**Screening of films with (101) faces with respect to work function**

The aim was to find which of 10 films with (101) faces has a work function of 3.914 eV to within 0.040 eV. Candidates were calculated one after another with VASP at the r2SCAN level.

Below, the mean nearest-neighbour distance known from earlier calculations is tabulated for each of the candidates.

| candidate | crystal structure | film | mean nearest-neighbour distance (Å) |
|---|---|---|---|
| W2B(101) | I4/mcm | 5.4 Å | 2.295 |
| TlNi2S2(101) | I4/mmm | 3.6 Å | 2.324 |
| Hf2Ge(101) | I4/mcm | 6.1 Å | 2.738 |
| Al3Ru2(101) | I4/mmm | 9.0 Å | 2.501 |
| BaIr2B2(101) | I4/mmm | 7.4 Å | 2.228 |
| LaNi2As2(101) | I4/mmm | 7.6 Å | 2.435 |
| Al2Cu(101) | I4/mcm | 3.8 Å | 2.455 |
| Zr2Fe(101) | I4/mcm | 10.4 Å | 2.556 |
| TiAl(101) | P4/mmm | 6.9 Å | 2.767 |
| PtO(101) | P4_2/mmc | 8.0 Å | 2.010 |

The choice of the next candidate was based on earlier results for films with (101) faces, according to which a larger mean nearest-neighbour distance is mostly accompanied by a smaller work function. The search was started with Hf2Ge(101), giving 3.412 eV. The result lay below the target. Accordingly, a candidate with a smaller mean nearest-neighbour distance was selected, namely Zr2Fe(101) (2.556 Å), which gave 3.769 eV. According to a linear estimate, the target corresponded to a mean nearest-neighbour distance of about 2.482 Å. The next candidate was Al3Ru2(101) (2.501 Å), which gave 3.889 eV. This crystal is therefore the one that was sought, and the search was ended.